This search looks for the pressure at which the minimum direct gap of H4C8N (P-1) comes to 1.263 eV, within 0.020 eV, using rVV10 in VASP 6.6.1. For this question, the workflow performs runs at 0, 1, 2, 3 and 4 GPa and at no intermediate setting.

The first run, at 0 GPa, gives 1.437 eV.

An extreme setting gives the first value, and that value is too high. The search therefore continues on the one remaining side with 1 GPa, which returns 1.332 eV.

From a linear estimate on the last two points, the target lies at about 1.7 GPa. The run at the nearest setting, 2 GPa, gives 1.251 eV.

The target of 1.263 eV is met within the tolerance, so no further run is needed.

The table below gives each run in turn, in the order in which it was made.

```
pressure (GPa)  minimum direct gap (eV)
0                                 1.437
1                                 1.332
2                                 1.251
```